At which biaxial strain in the (0001) plane does the mean nearest-neighbour distance of Si2Ge (P-3m1) reach 2.373 Å, to within 0.001 Å? Calculations with PBEsol in GPAW 26.7.0 can answer that. Here the choice is restricted: a run can be set up at -2, -1, 0, +1 and +2 %, but nowhere else.

Starting at 0 %, the calculation gives 2.366 Å. It is well established that stretching a crystal usually moves its atoms apart. Given that the current value is too low, +2 % is the natural next choice, and it yields 2.379 Å.

By a linear estimate from the last two runs, the target lies near +1.1 %. The run at +1 %, the nearest setting available, gives 2.373 Å. With that, the target of 2.373 Å is met within the tolerance after three runs.